# Finding the pressure at which MgZn5S6 (Cm) reaches a given density

We want to find the pressure that brings the density of MgZn5S6 (Cm) to 3.692 g/cm³, with a tolerance of 0.020 g/cm³, using MACE-MPA-0 calculations in MACE. The setting cannot be varied freely here, because results can be obtained at 0, 2, 4, 6 and 8 GPa and at no other values.

Starting at 0 GPa, we find 3.626 g/cm³. So far the value is too low. Since pressure raises the density, the next setting should lie on the side that corrects this, and we therefore try 4 GPa, which gives 3.826 g/cm³. A linear estimate from the last two points puts the target at roughly 1.3 GPa, so the next run is at 2 GPa, the nearest setting we can use. It yields 3.731 g/cm³. Both neighbouring settings, 0 GPa and 2 GPa, miss the target of 3.692 g/cm³, one from each side, and neither comes within the tolerance. We therefore take the closer, 2 GPa, with 3.731 g/cm³. A linear estimate between the two results suggests that the target would be met at about 1.3 GPa, a setting not among those available.